We're searching for the strain along [0001] under uniaxial stress that gives YAl3O6 (R3) a minimum direct gap of 4.968 eV, plus or minus 0.008 eV, by running WC in SIESTA at several settings. Runs exist for 0, +0.75, +1.5 and +2.25 %. Those are the only settings we can pick from.

The first run, at +2.25 %, gives 5.018 eV. So the opening run was at the edge of the range, and it gave too high a value. There is no room to go further out, which means every remaining candidate is on one side. We take +0.75 % next and get 4.922 eV.

Using a straight line through the two latest runs, we'd expect the target at about +1.47 %. We run the nearest setting, +1.5 %, and get 4.973 eV. So the result falls within the tolerance, and the search is finished after three runs.